Target density of CaF2 (fluorite) and the corresponding biaxial strain in the (110) plane

The task is to find the biaxial strain in the (110) plane at which the density of CaF2 (fluorite) reaches 3.11 g/cm³, to within 0.01 g/cm³. Calculations with MACE-MPA-0 in MACE 0.3.16 are used to answer it. Calculations can only be run at the following settings: -3, -1.5, 0, +1.5 and +3 %.

The first run, at 0 %, gives 3.06 g/cm³. It is known that stretching a crystal usually lowers its density. As the present value is too low, the next run uses -3 %, which returns 3.17 g/cm³. Drawing a straight line through the two most recent results puts the target near -1.4 %. At -1.5 %, the closest available setting, the result is 3.11 g/cm³. -1.5 % gives 3.11 g/cm³, which satisfies the target. In total, three runs were needed.